The question is at which thickness of a film with (10-10) faces the electron affinity of CdTe (wurtzite) reaches 4.00 eV, within 0.03 eV. I answered it with r2SCAN calculations in VASP. The set of possible settings is fixed: 4, 7.9, 11.9 and 15.9 Å.

Starting at 11.9 Å, the result is 3.88 eV. That is too low, and one run does not show which way to go, so the second run is at 4 Å. It gives 3.42 eV.

This step took the value away from the target, so the next setting is 15.9 Å, in the other direction. It gives 3.98 eV. With this result inside the tolerance, the search is complete after three runs.